We look for the pressure at which the entropy at 298 K of BaS (rock salt) reaches 38.5 J/(K·mol of atoms) within 0.1 J/(K·mol of atoms), and answer this with PBEsol calculations in Quantum ESPRESSO. Calculations are possible at 0, 0.5, 1 and 1.5 GPa and at no intermediate or further settings.

Our first run uses 1 GPa and returns 38.7 J/(K·mol of atoms). The value is too high. With only one run we cannot tell the direction, so we try 0.5 GPa as well and obtain 39.1 J/(K·mol of atoms).

We reverse direction and run at 1.5 GPa, since the last step leads away from the target. This yields 38.4 J/(K·mol of atoms). This is close enough to the target of 38.5 J/(K·mol of atoms), which ends the search after three runs.